Which of the crystals of two elements has the band gap I want?

Using HSEsol in VASP, I searched 12 crystals of two elements for a band gap of 1.06 eV, within 0.20 eV, one calculation at a time. Before these calculations, I had relaxed the crystal structures with PBEsol. Each candidate's mean atomic mass was available before the search:

```
candidate    structure  mean atomic mass (u)
MgCl2             Pnnm                 31.74
SnO2          I4_1/amd                 50.24
CrTe         NiAs type                 89.80
LaBi         rock salt                173.94
Si9Ge              I-4                 32.54
TaAs         NiAs type                127.94
EuH2          fluorite                 51.33
MgO        zinc blende                 20.15
Li2O             Pn-3m                  9.96
HgSe          wurtzite                139.78
SiSn                Cm                 73.40
Ga2S3             R-3c                 47.13
```

For crystals of two elements, earlier results show a clear tendency: a higher mean atomic mass mostly comes with a smaller band gap. I let this guide the choice.

The first candidate is CrTe, and its band gap comes out as 0.00 eV.

That is too low, so next comes a crystal with a lower mean atomic mass: SiSn, with 73.40 u. It gives 0.34 eV.

Drawing a straight line through the last two results, I expect the target near a mean atomic mass of 38.67 u. The closest candidate left is Si9Ge, at 32.54 u, which gives 1.07 eV.

So this is the crystal the search was meant to find.